Memo: pressure needed to reach a target minimum direct gap for Na3SbSe4 (I-43m)

The task is to locate the pressure at which Na3SbSe4 (I-43m) reaches a minimum direct gap of 1.58 eV, with a tolerance of 0.01 eV. Calculations were done with HSE06@PBE in GPAW 26.7.0. Before these calculations, all structures were relaxed using PBEsol. Only the following settings can be checked: 0, 1.5, 3, 4.5 and 6 GPa.

At 0 GPa, the starting point, the result is 1.79 eV. The first run used the setting at one end of the range, and its value came out too high. Only settings on one side remain, so 1.5 GPa is next. It gives 1.69 eV. A straight line through the last two runs reaches the target at about 3.1 GPa. The nearest available setting is 3 GPa, which gives 1.62 eV. Drawing a straight line through the last two results puts the target near 3.9 GPa. At 4.5 GPa, the nearest setting available, the result is 1.57 eV. That is within tolerance of the target, so the search stops here.